### Which of the crystals that contain aluminium reaches a target formation energy

Among 13 crystals that contain aluminium, we look for one with a formation energy of −0.5521 eV/atom, within 0.0500 eV/atom, calculating each candidate separately with PET-OMAD-S in UPET. Below, the volume per atom of each candidate is given as found in earlier calculations.

<table>
<tr><th>candidate</th><th>volume per atom (Å³)</th></tr>
<tr><td>Al3P2N (P3m1)</td><td>16.8</td></tr>
<tr><td>TiTa2Al9 (C2/m)</td><td>15.6</td></tr>
<tr><td>HfNbAlC (P-3m1)</td><td>15.3</td></tr>
<tr><td>Al5GaN6 (P3m1)</td><td>10.6</td></tr>
<tr><td>Al4SbAsP2 (I-42m)</td><td>23.0</td></tr>
<tr><td>KAlTe2 (I4/mcm)</td><td>31.1</td></tr>
<tr><td>Al2Ga3InAs4P2 (P1)</td><td>22.7</td></tr>
<tr><td>Al2GaIn2As4P (Cm)</td><td>24.2</td></tr>
<tr><td>AlAgPtRu (F-43m)</td><td>14.6</td></tr>
<tr><td>ScAlGaIn3N6 (Cm)</td><td>13.7</td></tr>
<tr><td>AlPb (R-3m)</td><td>24.6</td></tr>
<tr><td>ScAl3N4 (Pm-3m)</td><td>9.2</td></tr>
<tr><td>Al2PtRh (P4/mmm)</td><td>13.7</td></tr>
</table>

Within crystals that contain aluminium, those with a larger volume per atom have mostly shown a higher formation energy in earlier results, and this guides the search.

First in line is AlPb, with a calculated value of 0.2784 eV/atom.

Too high. A smaller volume per atom should help, so ScAlGaIn3N6 (13.7 Å³) comes next and yields −0.5884 eV/atom.

The result is close enough to −0.5521 eV/atom, so this crystal is the one the search was looking for.